Which of these 13 crystals of four elements reaches a mean nearest-neighbour distance of 2.127 Å, within 0.050 Å? Candidates are calculated singly with r2SCAN in VASP 6.6.1.

The table below lists the mean atomic mass of each candidate, known in advance.

```
candidate           mean atomic mass (u)
YSc2In3N6 (C2/m)                   50.61
RbAlC2O6 (R-3)                     23.25
MgZn2BeTe4 (P3m1)                  84.31
Al3GaCu4O8 (C2/m)                  33.30
Ti2Mo2CN (Imm2)                    52.28
ZrHf2CN (R3m)                      94.84
K2CuPbBr6 (Fm-3m)                  82.84
Mg2SiGeO6 (Cm)                     24.53
LiCSN (P6_3mc)                     16.25
Co2PdRu2Si10 (R3m)                 47.15
SiGe4Sn8Pb3 (P3m1)                118.12
Ti3Co3SiGe2 (P-6)                  54.86
InAu3BiSb (Cmmm)                  172.75
```

Guide: in earlier results for crystals of four elements, the mean nearest-neighbour distance is mostly larger where the mean atomic mass is higher. Calculating K2CuPbBr6 first yields a mean nearest-neighbour distance of 2.862 Å. Too high, so the next pick has a lower mean atomic mass: LiCSN, 16.25 u, giving 1.476 Å. Linear estimate from the last two results: a mean atomic mass of about 47.53 u. The closest remaining candidate is Co2PdRu2Si10, at 47.15 u. It gives 2.347 Å. By a straight line through the last two points, the target needs a mean atomic mass near 39.35 u. Al3GaCu4O8, with 33.30 u, is closest among the rest and yields 1.878 Å. After four runs, the search for 2.127 Å stops without a match. The results and the search rule require a mean atomic mass between 33.30 u and 47.15 u, and none of the remaining candidates lies in that interval. The nearest value found was 2.347 Å, for Co2PdRu2Si10.